Finding the share of As replaced by P that gives AlAs (zinc blende) a target density

At which share of As replaced by P does the density of AlAs (zinc blende) come to 3.03 g/cm³, within 0.06 g/cm³? To answer this, LAK calculations are run in VASP 6.6.1 at several settings. The set of settings for which runs can be carried out is fixed to 0, 25, 50, 75 and 100 %.

Starting at 100 %, the calculation returns 2.32 g/cm³. The first run used the setting at one end of the available range, and its result was too low. Only settings on one side of it remain, so the next run uses 75 %, which gives 2.67 g/cm³.

A linear estimate from the last two results places the target near 49 %. The next run is therefore at 50 %, the closest setting available, and it gives 3.00 g/cm³. That is close enough to the target of 3.03 g/cm³, and the search stops after three runs.

The table below lists every run described above, in the order in which it was made.

```
share replaced (%)  density (g/cm³)
100                            2.32
75                             2.67
50                             3.00
```